# ReMoO6 (P4/mmm): determination of the strain along [100] under uniaxial stress required for a specified transverse strain

At what strain along [100] under uniaxial stress does ReMoO6 (P4/mmm) have a transverse strain of −0.079 %, within 0.020 %? This is determined by calculation, using r2SCAN in the unnamed plane-wave code. Only the settings -2, -1, +1 and +2 % are available for calculation.

Starting at +2 %, the value obtained is −0.151 %. With the current result too low, the search moves to −1 %, because a crystal that is stretched in one direction usually shrinks across it. The new value is 0.079 %. A straight line through the last two runs suggests +1.1 %. The nearest setting that can be used is +1 %, giving −0.078 %. This meets the target of −0.079 % within tolerance. The search is complete after three runs.